It was to be found at which biaxial strain in the (110) plane the in-plane stress of LaEuP2O8 (I-4m2) comes to -3.369 GPa, within 0.300 GPa. For this, calculations were run with PBEsol in VASP. No runs can be made at settings other than -2, -1, +1 and +2 %.

At -1 %, the first run gave -1.530 GPa.

Because the result so far was too high and more stretching needs more tensile stress, -2 % was chosen next. It gave -3.160 GPa. With this result the target of -3.369 GPa is reached within the tolerance, and the search was ended after two runs.